## Search of films with (010) faces for a specified value of band gap

This section describes a search among 12 films with (010) faces for one whose band gap equals 3.984 eV, within 0.100 eV. Each candidate is calculated individually with r2SCAN in the unnamed plane-wave code. The table below lists the previously calculated mean nearest-neighbour distance for each of the candidates.

| candidate | crystal structure | film | mean nearest-neighbour distance (Å) |
|---|---|---|---|
| TiW2(010) | Cmmm | 13.5 Å | 2.68 |
| ScIn2Cu3O6(010) | C2/m | 4.9 Å | 1.87 |
| TiAl5Ru6(010) | Cmmm | 6.3 Å | 2.57 |
| MgWO4(010) | P2/c | 11.5 Å | 1.86 |
| AlGa2P2N(010) | – | 12 Å, N at the surface | 2.14 |
| Ba3IrO6(010) | – | 12 Å, O at the surface | 2.14 |
| Mg2CdSeS2(010) | Cmc2_1 | 3.6 Å | 2.40 |
| NbGaO4(010) | Cmmm | 13.4 Å | 1.94 |
| Cd2SiO4(010) | Pbam | 14.6 Å | 1.92 |
| Sc6As2S(010) | C2/m | 5.6 Å | 2.62 |
| NiPdSiGe(010) | Pmn2_1 | 5.7 Å | 2.35 |
| Sc4AlN5(010) | Immm | 6.6 Å | 2.15 |

Previous calculations on films with (010) faces show a tendency for the band gap to be smaller when the mean nearest-neighbour distance is larger. This tendency informs the choice of the next candidate.

Sc6As2S(010) is taken as the first candidate. The calculated band gap is 0.000 eV.

This is too low, so a crystal with a smaller mean nearest-neighbour distance is chosen next: MgWO4(010), with a mean nearest-neighbour distance of 1.86 Å. It gives 4.010 eV.

This crystal is therefore the one sought, and the search ends after two runs.